You wanted to know what biaxial strain in the (0001) plane brings the mean nearest-neighbour distance of GaN (wurtzite) to 1.944 Å, give or take 0.001 Å. I ran PBEsol calculations in SIESTA to find out. I should mention that I'm limited to -0.75, 0, +0.75 and +1.5 %, and runs at any other setting aren't possible.

To begin with I did a run at 0 % and got 1.954 Å.

So far the value had come out too high. As stretching a crystal usually moves its atoms apart, the sensible next step was -0.75 %, and that run gave 1.945 Å. That falls within the tolerance, so no further runs were needed.